A band gap of 1.017 eV, within 0.060 eV, is sought among 15 crystals of space group P3m1 that contain sulfur. Candidates are calculated one after another with WC in FLEUR. All structures were first relaxed with PBEsol. The values were then calculated on these structures.

The table below gives the known mean atomic mass of every candidate.

| candidate | mean atomic mass (u) |
|---|---|
| MgCdHgS3 | 72.25 |
| GaCuS2 | 49.35 |
| NaLiS2 | 23.51 |
| SrHfS3 | 72.46 |
| MgCd2SeS2 | 65.37 |
| Hg2TeS | 140.21 |
| Mg2TeS | 52.07 |
| CaHfS3 | 62.95 |
| Cd2HgTeS2 | 102.86 |
| Pb2SeS | 131.36 |
| LuCuS2 | 75.66 |
| Mg2SeS | 39.91 |
| Cd4TeSeS2 | 90.04 |
| MgPb2SeS2 | 96.97 |
| MgHg2SeS2 | 94.76 |

The search was guided by earlier results for crystals of space group P3m1 that contain sulfur. In these, the band gap is mostly smaller where the mean atomic mass is higher.

CaHfS3 is calculated first. Its band gap comes out as 1.101 eV.

This lies above the target. A higher mean atomic mass is needed. MgCdHgS3 has 72.25 u and gives 0.666 eV.

A straight line through the two latest results points to a mean atomic mass near 64.75 u. MgCd2SeS2 has a mean atomic mass of 65.37 u, the closest among those left. The result is 0.990 eV.

This is the crystal that was looked for. No further crystals were checked.